### Locating a wanted formation energy among crystals that contain titanium

The aim is to identify, among 12 crystals that contain titanium, one with a formation energy of -2.0484 eV/atom within 0.1000 eV/atom, and to this end the candidates are calculated one at a time with LDA in the unnamed code.

Earlier calculations have already provided the mean nearest-neighbour distance for every candidate, and these values are collected below.

```
candidate	mean nearest-neighbour distance (Å)
Cs2TiIBrCl4 (I4mm)	2.6553
EuTi2PbO6 (I-42m)	2.0609
RbTiSeS (Pmm2)	2.5362
TiNbVMoO8 (Cm)	1.8671
ZrTiN2 (P4/mmm)	2.1817
LiTi2O4 (spinel)	1.9613
Sr2HfTiO6 (I4/m)	2.0740
TiAl4W (Amm2)	2.6460
TiGe (R-3m)	2.6954
TiAl2BiO6 (P4/mmm)	1.9493
Ti2TaCu3 (P3m1)	2.6141
TiWO4 (Cmmm)	1.9527
```

Previous results for crystals that contain titanium suggest a common trend: where the mean nearest-neighbour distance is larger, the formation energy is mostly higher as well, and the search draws on this.

1. Starting with TiAl2BiO6, the calculation gives a formation energy of -2.4775 eV/atom.
2. The result is too low, so a candidate with a larger mean nearest-neighbour distance is needed, and EuTi2PbO6, at 2.0609 Å, gives -3.0977 eV/atom.
3. The outcome for EuTi2PbO6 goes against the rule of thumb, since it lies further from the target, and so the mean nearest-neighbour distance cannot be all that matters. The search carries on. Because the value is below the target, ZrTiN2 is tried next, since its mean nearest-neighbour distance of 2.1817 Å is larger. It returns -2.0647 eV/atom.

This is accordingly the crystal that the search set out to find.